Suppose we want a crystal with a net spin moment per atom of 0.415 μB, give or take 0.040 μB, among 13 crystals of four elements. We calculate the net spin moment per atom of the candidates one by one with RPBE, using VASP. Keep in mind that a different method, PBE, was used to relax the crystal structures before these calculations were done. We begin with what earlier calculations tell us: the density of states near the Fermi level of every candidate, shown in the table below.

| candidate | structure | DOS within 0.2 eV of the Fermi level (states/eV per atom) |
|---|---|---|
| HfCoNiSi2 | I-4m2 | 0.564 |
| Cr3Ga2Fe3C2 | P-4m2 | 0.769 |
| V3Ga2Fe3C2 | P-4m2 | 0.862 |
| HfFe5Ge2Sn2 | Cm | 0.682 |
| SrRu2PbO6 | I-42m | 0.476 |
| Ba2TiTaO6 | P4/mmm | 0.247 |
| Ba2VSbO6 | P4/mmm | 0.274 |
| Nb3Ga2Fe3C2 | P-4m2 | 0.698 |
| MnFe5Ge2Sn2 | Cm | 0.540 |
| Zr2VRu3Si3 | Amm2 | 0.617 |
| Ga2Fe3Mo3C2 | P-4m2 | 0.815 |
| SrCaCo2O4 | I4/mmm | 0.706 |
| MnFeNi4Pt2 | C2/m | 0.712 |

Our choice was guided by earlier results for crystals of four elements, which show that those with a higher density of states near the Fermi level mostly also have a larger net spin moment per atom.

1. Our first choice is MnFe5Ge2Sn2, with a calculated net spin moment per atom of 1.112 μB.
2. Since we are above the target, we look for a lower density of states near the Fermi level. For Ba2TiTaO6 it is 0.247 states/eV per atom, and the result is 0.041 μB.
3. Since we are below the target, we look for a higher density of states near the Fermi level. For SrRu2PbO6 it is 0.476 states/eV per atom, and the result is 0.359 μB.

After three runs, the search ends without a match. The results so far and the rule that guided the search indicate that the crystal we want should have a density of states near the Fermi level between 0.476 states/eV per atom and 0.540 states/eV per atom. None of the candidates left untried falls in that range, however. The closest result came from SrRu2PbO6, at 0.359 μB.